Our question is simple to state: what biaxial strain in the (0001) plane brings the density of Al3Cu4Ag3 (P3m1) to 6.957 g/cm³, to within 0.020 g/cm³? Calculations with EAM in LAMMPS will tell us. Runs are available at 0, +1.5, +3 and +4.5 % and at no other settings.

To begin, we try +1.5 %. The result is 7.149 g/cm³.

The result is too high, and stretching a crystal usually lowers its density. Following that, we choose +4.5 % for the next run and obtain 6.951 g/cm³. That result is close enough to 6.957 g/cm³, and we can stop.